**Identification of a crystal of prescribed transverse speed of sound among crystals that contain indium**

Among 11 crystals that contain indium, a crystal with a transverse speed of sound of 2.441 km/s (tolerance 0.100 km/s) is sought. Candidates are calculated one after the other with PET-MAD-S 1.6 using UPET 0.3.1.

Each candidate is listed with its mean atomic mass, which is known beforehand.

```
candidate	structure	mean atomic mass (u)
ZrIn2F6	C2/m	48.3
InN	zinc blende	64.4
Al2InB3N6	P31m	23.8
AlInBi2	P-4m2	139.9
GaIn4As2P3	R3m	77.2
Al3Ga2InP6	P31m	43.4
LaAlInN3	P3m1	53.8
Sc2InN3	Immm	41.1
ScGa2In3N6	Cm	51.1
NaInF4	R-3m	35.6
GaIn2BiSb2	Imm2	125.3
```

Among crystals that contain indium, those with a higher mean atomic mass have mostly been found to have a lower transverse speed of sound. The choice is guided accordingly. Starting with Sc2InN3, the result is 4.686 km/s. Too high a value calls for a higher mean atomic mass, and GaIn2BiSb2, with 125.3 u, is calculated next, yielding 1.903 km/s. As the value lies below the target, GaIn4As2P3 is selected, having a lower mean atomic mass of 77.2 u. It gives 2.455 km/s. The crystal looked for is thus identified, its result matching the target of 2.441 km/s.